Among 14 crystals of space group Pmn2_1, we search for a mean nearest-neighbour distance of 1.77 Å, with a tolerance of 0.03 Å. The mean nearest-neighbour distance is calculated for one candidate after another, with PET-MAD-S 1.6+D3(BJ) in UPET. We already know the mean atomic mass for all candidates. The table shows these values.

| candidate | mean atomic mass (u) |
|---|---|
| TaNbO5 | 50.6 |
| In2SeS | 85.2 |
| GaInAsP | 72.6 |
| WMoTe2Se2 | 115.5 |
| Sb2SeSI2 | 101.4 |
| LiAgH2 | 29.2 |
| As2SeSI2 | 85.8 |
| ScVSi2 | 38.0 |
| Mo2SeS3 | 61.2 |
| NbVO5 | 32.0 |
| MgAu2SiS4 | 71.8 |
| Sn2BrN | 82.8 |
| LiAgCl2 | 46.4 |
| ZnCdO2 | 52.4 |

The choice was guided by earlier results for crystals of space group Pmn2_1. In that group, those with a higher mean atomic mass mostly have a larger mean nearest-neighbour distance.

The search begins with Sn2BrN. Its mean nearest-neighbour distance is 2.38 Å. Since the result is too high, we look for a lower mean atomic mass. NbVO5 has 32.0 u. Its result is 1.76 Å. That matches the target of 1.77 Å within the tolerance. The search ends with this crystal.